The question is which of 8 crystals of four elements has a degree of spin polarisation near the Fermi level within 3.0 % of 89.8 %. PBEsol calculations in GPAW 26.7.0 with local orbitals are done for one candidate at a time. Before the calculations, the structures were relaxed using PBE. The following table gives the known mean atomic mass of every candidate.

| candidate | structure | mean atomic mass (u) |
|---|---|---|
| K2FeCoSe4 | C2 | 63.6 |
| MnCoPI | P3m1 | 67.9 |
| Cd2CoTeO6 | Fm-3m | 50.7 |
| TaFePb2O6 | Pmm2 | 74.7 |
| SrTiBePb2 | P4/nmm | 111.8 |
| CoGe2TeO6 | Fm-3m | 42.8 |
| MnZnPI | P3m1 | 69.5 |
| CoPb2TeO6 | Fm-3m | 69.7 |

Among crystals of four elements, a higher mean atomic mass has mostly gone together with a lower degree of spin polarisation near the Fermi level in earlier results, and the choice was made accordingly.

The search begins with CoGe2TeO6, which gives 96.6 %. Because the result is too high, Cd2CoTeO6 is calculated next, as its mean atomic mass of 50.7 u is higher. It gives 91.2 %. Since the result agrees with 89.8 %, this crystal is the one that was looked for.